## The bulk modulus of crystals of space group P3m1 and the choice of a crystal

We now seek, among 10 crystals of space group P3m1, a crystal with a bulk modulus of 86 GPa, allowing 6 GPa. The bulk modulus is obtained with PBEsol in Quantum ESPRESSO 7.5 for one candidate after another. The following table gives, for each candidate, the volume per atom obtained in earlier calculations.

\begin{tabular}{lr}
\hline
candidate & volume per atom (Å³) \\
\hline
Mg3Te2S & 29.4 \\
Sc2AlInN4 & 13.4 \\
GaAlN2 & 10.9 \\
GaAlP2 & 20.2 \\
GaAlAs2 & 22.8 \\
MgHgSe2 & 27.5 \\
WSi3C4 & 10.9 \\
MgHg2Te3 & 34.3 \\
Be2HgS3 & 17.4 \\
SiGe & 21.3 \\
\hline
\end{tabular}

For crystals of space group P3m1, previous results indicate that the volume per atom and the bulk modulus tend to move in opposite directions, those with a larger volume per atom mostly having a lower bulk modulus. We use this to pick candidates. First we calculate WSi3C4, which gives 231 GPa. Since the value is too high, the next candidate is Mg3Te2S, with a larger volume per atom of 29.4 Å³. Its result is 41 GPa. A straight line through the last two points meets the target at a volume per atom of about 25.0 Å³. The nearest candidate left, GaAlAs2 with 22.8 Å³, gives 71 GPa. A straight line through the last two results puts the target at a volume per atom of about 19.5 Å³. Of the remaining candidates, GaAlP2 comes nearest, at 20.2 Å³, and it gives 87 GPa. With this, the crystal that matches the target of 86 GPa has been found.